At which strain along [111] under uniaxial stress does the volume per atom of InP (zinc blende) come to 24.916 Å³, within 0.010 Å³? This is determined with LDA in SIESTA. The accessible settings are limited to -1.5, -1, -0.5 and 0 %.

The first run, at -1 %, gives 24.979 Å³.

The value so far is too high. Since stretching a crystal usually gives it more volume, the next setting is -1.5 %, which gives 24.913 Å³. This is within tolerance of the target, and the search ends.